We look for the biaxial strain in the (100) plane that brings the volume per atom of Si4GeC5 (Cm) to 11.805 Å³, with a tolerance of 0.020 Å³, using GFN1-xTB calculations in tblite 0.8.0. Calculations are possible at 0, +1.5, +3 and +4.5 %, but not at any setting in between.

We start at 0 %, which gives 11.527 Å³. At this stage the value is too low. We know that stretching a crystal usually gives it more volume, so we move to +1.5 % and obtain 11.714 Å³. We are getting closer but have not yet reached the target. A run further on, at +3 %, gives 11.817 Å³. That is within the tolerance, so the search finishes after three runs.